At what biaxial strain in the (110) plane does the band gap of Zn2SeS (P-4m2) come to 2.65 eV, within a tolerance of 0.01 eV? This is settled by calculations at the HSE06 level in VASP. The crystal structures had previously been relaxed with PBE. Calculations are, however, available only at 0, +0.8, +1.6 and +2.4 %, so the answer must be drawn from these settings alone.

The calculation at +2.4 % returns 2.45 eV. At the extreme setting tried first, the value came out too low. This leaves only the settings on one side of it, and of these +1.6 % is the next to be tried, yielding 2.51 eV. Drawing a straight line through the two most recent results, one expects the target at roughly -0.27 %. At 0 %, the nearest available setting, the value is 2.65 eV. The result lies within the tolerance, so no further runs are needed.